Surface energy across films that contain magnesium: searching for a target value

The question is which of 12 films that contain magnesium has a surface energy of 1.34 J/m², within 0.04 J/m². The surface energy is calculated with r2SCAN in VASP 6.6.1, one candidate at a time. For each candidate, the mean nearest-neighbour distance is known from earlier work. The table lists them.

| candidate | crystal structure | film | mean nearest-neighbour distance (Å) |
|---|---|---|---|
| MgTe(11-20) | wurtzite | 9.2 Å | 2.7397 |
| MgZnO2(11-20) | R3m | 6.5 Å | 1.9018 |
| Mg5ZnO6(010) | Cmmm | 19.0 Å | 2.0929 |
| MgCdS2(11-20) | P3m1 | 4.1 Å | 2.3928 |
| Sr4MgZnN4(100) | Cmmm | 5.4 Å | 2.1604 |
| Mg2Cu3Si(10-10) | P6_3/mmc | 12.9 Å | 2.5344 |
| MgCd2C3N6(010) | C2/m | 10.3 Å | 1.4803 |
| Cs2MgCdBr6(10-10) | P-3m1 | 13.1 Å | 2.9014 |
| MgZn2Se3(010) | Imm2 | 18.3 Å | 2.4464 |
| MgZn3Cd2S6(10-10) | P31m | 11.7 Å | 2.3452 |
| Mg2Sn(111) | antifluorite | 15.7 Å | 2.8881 |
| MgCdSeS(11-20) | P3m1 | 6.3 Å | 2.4537 |

A rule of thumb from earlier work on films that contain magnesium: where the mean nearest-neighbour distance is larger, the surface energy is mostly lower. This guides the choice here. First up is Sr4MgZnN4(100), with a surface energy of 0.54 J/m². The result is below the target, so I moved to a crystal with a smaller mean nearest-neighbour distance, namely MgZnO2(11-20) (1.9018 Å). That gives 1.34 J/m². So this crystal is the one, found after two runs.